## Search over strain along [001] under uniaxial stress for a target mean nearest-neighbour distance in In2SbAs (P-4m2)

This search looks for the strain along [001] under uniaxial stress at which In2SbAs (P-4m2) has a mean nearest-neighbour distance of 2.764 Å, within 0.001 Å. Each run uses MACE-MPA-0 in MACE. Runs are available only at -1.5, 0, +1.5 and +3 %.

At +1.5 %, the first run gives 2.761 Å. So far the result is too low. Because stretching a crystal usually moves its atoms apart, the search moved to +3 %. That run gave 2.764 Å. The search finished after two runs. The last result is within the tolerance.